### Finding the biaxial strain in the (100) plane that gives BaSr2Ti3O9 (P4/mmm) a chosen volume per atom

Calculations with r2SCAN in VASP are used to find out at which biaxial strain in the (100) plane the volume per atom of BaSr2Ti3O9 (P4/mmm) equals 12.420 Å³, within 0.010 Å³. Only the following settings are available for runs: -0.5, 0, +0.5 and +1 %.

A first calculation at -0.5 % yields 12.167 Å³. Here stretching a crystal usually gives it more volume. With the value so far too low, that places the next run at +0.5 %, and the result there is 12.332 Å³. From a straight line through the last two points we estimate +1.03 %. The closest setting available is +1 %, giving 12.416 Å³. This result is close enough to the target of 12.420 Å³, and we stop here after three runs.

The runs discussed so far are summarised below, in the sequence in which they were performed.

| strain (%) | volume per atom (Å³) |
|---|---|
| -0.5 | 12.167 |
| 0.5 | 12.332 |
| 1 | 12.416 |